NbSiAs (P4/nmm): finding the pressure for a given mean nearest-neighbour distance

Problem: at which pressure does the mean nearest-neighbour distance of NbSiAs (P4/nmm) reach 2.615 Å, to within 0.001 Å? This is answered by calculations with PET-OMat-S in UPET 0.3.1. The available settings are 0, 2, 4 and 6 GPa. Runs cannot be performed anywhere else.

The first run, at 0 GPa, gives 2.625 Å.
At present the value is too high. It is known that pressure usually brings the atoms closer together, so the search moves to 4 GPa. This gives 2.605 Å.
Linearly, the target would lie at about 2.0 GPa. The closest setting available is 2 GPa. It gives 2.615 Å.
This is within the tolerance of the target, so the search ends here.

All the runs mentioned so far are given in the table below, in the order of calculation.

| pressure (GPa) | mean nearest-neighbour distance (Å) |
|---|---|
| 0 | 2.625 |
| 4 | 2.605 |
| 2 | 2.615 |